Among 13 crystals of space group P3m1, a crystal is sought whose maximum zone-centre phonon frequency without LO shift equals 581.8 cm⁻¹ to within 10.0 cm⁻¹. Candidates are calculated one after the other with r2SCAN+D3(BJ) in GPAW. The following table lists the volume per atom of the candidates, taken from earlier calculations.

```
candidate   volume per atom (Å³)
AlGaInSb3                  30.54
ZnBeS2                     16.74
Mo2Se3S                    19.72
LaInTe3                    38.09
Hg4TeS3                    28.05
W2Te2SeS                   22.08
Zn4TeS3                    21.19
Zn3HgSe2S2                 22.29
Al4Se3S                    24.11
GaIn3Te4                   34.30
LaAlTe3                    35.90
LiAlS2                     19.43
AlGaInP3                   21.91
```

Earlier results for crystals of space group P3m1 show that those with a larger volume per atom mostly have a lower maximum zone-centre phonon frequency without LO shift. This guides the choice of candidates.

The first candidate is LaInTe3, whose maximum zone-centre phonon frequency without LO shift comes out as 189.6 cm⁻¹. As the value falls short of the target, the next candidate is chosen with a smaller volume per atom. This is LiAlS2 (19.43 Å³), which yields 576.3 cm⁻¹. The search is complete, since this crystal meets the target, 581.8 cm⁻¹.